**Among crystals of three elements, a crystal with the wanted transverse speed of sound**

Goal: find, among 11 crystals of three elements, a crystal whose transverse speed of sound is 2.3 km/s give or take 0.1 km/s. Method: PBEsol, code: VASP, one crystal per run. From earlier calculations we already know the volume per atom of every candidate. Here they are:

| candidate | structure | volume per atom (Å³) |
|---|---|---|
| AlIn2As3 | P-3m1 | 21.13 |
| Cu2SiO3 | Cmc2_1 | 11.78 |
| TiNbN2 | P4/mmm | 9.95 |
| SrAg2Se2 | P-3m1 | 23.75 |
| Ta3C2N | R32 | 11.08 |
| CsMgF3 | cubic perovskite | 14.54 |
| Li9BiSb2 | Immm | 17.50 |
| MgCdO2 | I-42d | 13.88 |
| Hf2SN2 | P-3m1 | 13.87 |
| MgCdTe2 | R3m | 33.80 |
| YGaO3 | R32 | 11.99 |

Among crystals of three elements, a larger volume per atom mostly goes with a lower transverse speed of sound, according to earlier results. This tells us where to look first.

We start with SrAg2Se2, which gives 1.6 km/s. Below target, so we go to Li9BiSb2, whose volume per atom is smaller at 17.50 Å³. Result: 2.5 km/s. A straight line through the last two results puts the target at a volume per atom of about 18.89 Å³. Of the candidates left, AlIn2As3 comes nearest (21.13 Å³), and it gives 2.0 km/s. This search ended without a match. Going by the results so far and the rule that guided the search, the crystal we want should have a volume per atom between 17.50 Å³ and 21.13 Å³, but none of the candidates we have not yet tried falls in that range. The closest we came was Li9BiSb2, at 2.5 km/s.